This section determines the thickness of a film with (10-10) faces at which the density of states near the Fermi level of NbMoAs2 (P-3m1) equals 0.759 states/eV per atom to within 0.020 states/eV per atom, using PBEsol calculations in the unnamed plane-wave code. Calculations can be carried out only at 5.8, 8.6, 11.5 and 14.4 Å.

The initial run is made at 14.4 Å and yields 0.529 states/eV per atom.

The search began at an extreme of the available settings. The value obtained there was too low, which leaves only settings on one side. Of these, 11.5 Å is taken next and gives 0.561 states/eV per atom.

The value moved towards the target but not far enough. Continuing in the same direction, the run at 8.6 Å gives 0.765 states/eV per atom.

With this result inside the tolerance, the search ends.